The task is to find the share of Zr replaced by Hf at which the Grüneisen parameter of ZrC (rock salt) reaches 1.73, within 0.03. We answer this with PET-OMAD-S calculations in UPET. In this workflow the setting can take the values 0, 25, 50, 75 and 100 % and nothing in between.

Our first setting is 0 %. The result is 1.21. Since the first run already sat at one end of the range and fell short, the search can only continue in one direction. The next run uses 25 % and returns 1.25. The last step went the right way but not far enough, so the next run is at 50 %, further on. It gives 1.40. Still short of the target after a step in the right direction, we go on to 75 %. The result is 1.61. A linear estimate based on the last two runs points to about 89 %. At 100 %, the closest setting available, we obtain 1.75. The result is within the tolerance, which ends the search.

Here is the full list of runs, kept in the same order as they were made.

```
share replaced (%)	Grüneisen parameter at 300 K
0	1.21
25	1.25
50	1.40
75	1.61
100	1.75
```